## Searching films that contain boron for a target minimum direct gap

We search 12 films that contain boron for a minimum direct gap of 4.00 eV within 0.10 eV, calculating each candidate separately with PBE in Quantum ESPRESSO.

Each candidate already has a mean nearest-neighbour distance from earlier calculations. The table collects these values.

```
candidate,crystal structure,film,mean nearest-neighbour distance (Å)
BN(11-20),wurtzite,5.1 Å,1.47
LiGeBO4(100),I-4,9.1 Å,1.58
B2PN(11-20),R3m,5.8 Å,1.58
B4AsPN2(11-20),R3m,5.9 Å,1.60
Sr2MgB2O6(100),C2/m,8.0 Å,1.67
In2B2AsP3(11-20),–,"7 Å, As at the surface",2.12
InBP2(11-20),P3m1,7.3 Å,2.10
AlBN2(11-20),P3m1,7.2 Å,1.60
LiBC(11-20),P6_3/mmc,6.9 Å,1.73
B4PN3(010),Cm,6.8 Å,1.58
AlB3N4(11-20),P3m1,5.4 Å,1.47
LiBC5(010),Amm2,11.5 Å,1.53
```

Among films that contain boron, a larger mean nearest-neighbour distance mostly goes with a smaller minimum direct gap, according to earlier results. The search uses this to pick candidates. InBP2(11-20) comes first and gives a minimum direct gap of 1.01 eV. Too low, so we choose LiBC5(010), whose mean nearest-neighbour distance is smaller at 1.53 Å. Its result is 1.14 eV. That is too low, so the next candidate has a smaller mean nearest-neighbour distance: BN(11-20), at 1.47 Å. It gives 3.94 eV. This crystal reaches the target of 4.00 eV within the tolerance, and the search stops.